Objective: identify which of 12 films with (100) faces that contain sulfur has an ionisation energy of 5.676 eV, within 0.040 eV. The ionisation energy is calculated with PBEsol in the unnamed plane-wave code, one candidate at a time.

Candidate band gaps from earlier calculations are tabulated below.

```
candidate	crystal structure	film	band gap (eV)
CuSbS2(100)	Pnma	9.0 Å	0.317
CaSO4(100)	Cmcm	3.5 Å	5.193
Zn4TeSe2S(100)	I-42m	14.2 Å	0.640
CsAg3S2(100)	C2/m	14.6 Å	0.460
SrCu2SiS4(100)	I-42m	12.3 Å	1.550
Sc2SeS2(100)	I-4m2	7.6 Å	0.407
Mg2ZnCd2S5(100)	Imm2	6.0 Å	2.051
Ag2GeTeS2(100)	Imm2	8.3 Å	0.772
Li3PS4(100)	I-42m	5.5 Å	2.672
Cd2SeS(100)	P4/nmm	4.0 Å	0.802
InAg2BS4(100)	I-4	5.5 Å	0.799
Zn3Hg3Se4S2(100)	–	11 Å, S at the surface	0.903
```

Guide for films with (100) faces that contain sulfur: a larger band gap mostly means a higher ionisation energy, according to earlier results.

CaSO4(100) is calculated first. Its ionisation energy is 7.154 eV.

Since the value exceeds the target, Li3PS4(100) is chosen next for its smaller band gap of 2.672 eV. Result: 5.697 eV.

This crystal meets the target of 5.676 eV within tolerance. The search ends after two runs.